Target density in crystals of space group P2_1/m

We search 12 crystals of space group P2_1/m for a density of 7.317 g/cm³, within 0.300 g/cm³. One candidate is calculated at a time, with PBEsol in VASP. The mean atomic mass is already known for each candidate:

| candidate | mean atomic mass (u) |
|---|---|
| RbSO2F | 33.7 |
| PdPtTe2 | 139.2 |
| VNiTe4 | 103.3 |
| Na3MnPCO7 | 21.5 |
| NiPdSn2 | 100.6 |
| BaCSIN | 64.5 |
| ZrHfTiN3 | 59.9 |
| K2CoI4 | 92.1 |
| SiGeSn2 | 84.5 |
| Si2PbN4 | 45.6 |
| HfSi2N4 | 41.5 |
| Si2GeSn | 61.9 |

The search relies on a rule for crystals of space group P2_1/m. From earlier results, those with a higher mean atomic mass mostly show a higher density.

Candidate 1 is Si2GeSn, with a result of 4.288 g/cm³. This falls short. The next candidate, VNiTe4, has a higher mean atomic mass of 103.3 u. Its result is 7.215 g/cm³. The search is complete. This is the crystal it was looking for.